The question is which pressure gives Re (hcp) a lattice parameter c of 4.4461 Å, with a tolerance of 0.0020 Å. Runs with rev-vdW-DF2 in CP2K 2026.2 settle it. The setting must come from the list 0, 2.5, 5, 7.5 and 10 GPa, as these are the only values at which a run is possible.

We start the search at 10 GPa, which gives 4.4280 Å.

The value so far is too low. Since pressure usually shortens the lattice parameters, the next run moves to 5 GPa, which gives 4.4461 Å.

That meets the target: at 5 GPa the value is 4.4461 Å, after two runs.